Task: pick out, from 14 crystals that contain germanium, one with a volume per atom of 13.2 Å³ (within 0.9 Å³). The volume per atom comes from r2SCAN runs in VASP, one crystal per run. The table below gives the known mean atomic mass of each candidate.

| candidate | structure | mean atomic mass (u) |
|---|---|---|
| LiPd2Ge | Heusler | 73.1 |
| ZrHfSiGe | Pmm2 | 92.6 |
| Cu2GeSe3 | Imm2 | 72.8 |
| BaPtGe | P2_13 | 135.0 |
| Ca2LiGe | F-43m | 39.9 |
| Ge4SnTe2S3 | I4mm | 76.1 |
| Si3Ge3Sn2 | Pm | 67.4 |
| TaGeSnC | Pmm2 | 96.1 |
| TaGe | rock salt | 126.8 |
| ZrTiGe2O6 | P4/mmm | 38.0 |
| GeC5 | P3m1 | 22.1 |
| CsGeCl3 | P2_1/m | 62.4 |
| Zr3Ge3N8 | R-3m | 43.1 |
| Ge3Sn2Pb7 | P3m1 | 158.8 |

In crystals that contain germanium, mean atomic mass and volume per atom mostly move together. Those with a higher mean atomic mass tend to have a larger volume per atom. We choose with this in mind.

Our first choice is Cu2GeSe3. The calculation gives 21.6 Å³.

Too high. The next candidate should have a lower mean atomic mass. We take ZrTiGe2O6 (38.0 u), which gives 12.8 Å³.

This is the crystal we were looking for.